# Tuning the volume per atom of Ba2SnO4 (I4/mmm) by adjusting the strain along [110] under uniaxial stress

This search looks for the strain along [110] under uniaxial stress that brings the volume per atom of Ba2SnO4 (I4/mmm) to 16.413 Å³, with a tolerance of 0.020 Å³, using PBEsol calculations run in GPAW 26.7.0. We were able to run the calculations at -1, 0, +1 and +2 %, and at no other settings.

A first calculation at +1 % gives a value of 16.374 Å³.

Because stretching a crystal usually gives it more volume, a result that is too low tells us which side of the range to try next. We therefore choose +2 % and obtain 16.459 Å³.

Since the settings +1 % and +2 % are neighbours and their results bracket the target of 16.413 Å³ without either falling within the tolerance, no available setting satisfies the requirement. The closest is +1 %, which gives 16.374 Å³. A straight-line estimate puts the target at about +1.5 %.